Picking one of the crystals that contain hafnium to match a Fermi velocity

Question: which of 9 crystals that contain hafnium has a Fermi velocity of 8.57 ×10⁵ m/s, within 0.30 ×10⁵ m/s? Fermi velocity was calculated one candidate at a time with AM05 in VASP.

Earlier calculations give the following volumes per atom for the candidates:

\begin{tabular}{lrr}
\hline
candidate & structure & volume per atom (Å³) \\
\hline
ZrHfCN & P4/mmm & 11.977 \\
ZrHfN2 & P4/mmm & 11.518 \\
HfN & NiAs type & 11.728 \\
Hf2AlC & R-3m & 16.201 \\
HfN & rock salt & 11.275 \\
HfTi3 & P4/mmm & 17.866 \\
HfMoC2 & P-4m2 & 13.814 \\
HfTiCN & P4/mmm & 10.706 \\
HfRh3 & Cu3Au type & 14.611 \\
\hline
\end{tabular}

The choice is guided by earlier results for crystals that contain hafnium, where a larger volume per atom mostly came with a lower Fermi velocity.

I started with HfRh3. Result: 4.32 ×10⁵ m/s. Too low, so next a crystal with a smaller volume per atom: HfN (rock salt) (11.275 Å³), which gives 11.09 ×10⁵ m/s. Fitting a line through the last two results gives a volume per atom of roughly 12.517 Å³. Of the remaining crystals, ZrHfCN comes closest with 11.977 Å³, and gives 8.58 ×10⁵ m/s. This crystal meets the target within the tolerance. Total: three runs.